I want to find the number of layers at which InS (P6_3/mmc) has a minimum direct gap of 1.789 eV, within 0.050 eV. For this I use HSE06@PBE in GPAW. For the structures I relied on a prior relaxation with PBE+D3(BJ), a separate method from the one behind these numbers. For this question I work with the settings 1, 2, 3 and 4 layers only, because those are the ones at which a run can be done.

My first calculation is at 3 layers. It gives 1.944 eV. The value is too high. With only one run I cannot yet tell in which direction to move, so I make a second run at 2 layers, which gives 2.203 eV. Wrong direction, then. At 4 layers, on the other side, the result is 1.805 eV. The result lies within the tolerance of the target, so I am done after three runs.

The table below lists all the runs I have just described, in the order in which I made them.

| layers | minimum direct gap (eV) |
|---|---|
| 3 | 1.944 |
| 2 | 2.203 |
| 4 | 1.805 |